Goal: a transverse speed of sound of 1.831 km/s, within 0.040 km/s, among 10 crystals that contain cadmium. Method MACE-MPA-0, program MACE, one crystal per run. Known values of mean nearest-neighbour distance from previous calculations, per candidate:

| candidate | mean nearest-neighbour distance (Å) |
|---|---|
| Ca2CdC3N6 (C2/m) | 1.542 |
| ZnCdCu2O4 (Cm) | 1.994 |
| ZnCdSn2As4 (I-4) | 2.564 |
| MgCd4O5 (R3m) | 2.152 |
| AlIn3Cd2O8 (R-3m) | 2.083 |
| Be4CdAu3 (R3) | 2.464 |
| MgCdS2O8 (Amm2) | 1.591 |
| Mg2ZnCdAgAu (P3m1) | 2.788 |
| Mg2ZnCd3Te2Se4 (Cm) | 2.628 |
| Sr3Cd2O5 (Immm) | 2.294 |

Among crystals that contain cadmium, those with a larger mean nearest-neighbour distance have mostly had a lower transverse speed of sound in earlier results, so the search uses mean nearest-neighbour distance as a guide. The first candidate, AlIn3Cd2O8, gives 2.785 km/s. Too high, so the search moves to a larger mean nearest-neighbour distance. Mg2ZnCdAgAu, with 2.788 Å, gives 1.330 km/s. Linear estimate puts the mean nearest-neighbour distance at about 2.545 Å, so ZnCdSn2As4 (2.564 Å) is next. It gives 1.884 km/s. From the last two results, linearly, target at mean nearest-neighbour distance ≈ 2.585 Å. Mg2ZnCd3Te2Se4 comes closest with 2.628 Å and gives 1.847 km/s. That meets the target of 1.831 km/s, so this crystal is the one looked for. Stopped after four runs.